At which biaxial strain in the (0001) plane does the mean nearest-neighbour distance of W2MoN3 (R3) reach 1.9820 Å, within 0.0007 Å? Calculations with PBEsol in Quantum ESPRESSO answer this. The runs are limited to -1.6, -0.8, 0, +0.8 and +1.6 %.

The first run, at 0 %, gives 1.9808 Å.

The value is too low. With one point the direction is unclear. At +1.6 %, the second run gives 1.9757 Å.

Wrong direction. The next run goes to the other side, at -0.8 %, and yields 1.9843 Å.

The search ends without a match. Settings -0.8 % and 0 % are neighbours, and 1.9820 Å falls between their results. Neither lies within the tolerance. Closest is 0 %, which gives 1.9808 Å. Interpolating between the two results gives about -0.27 %.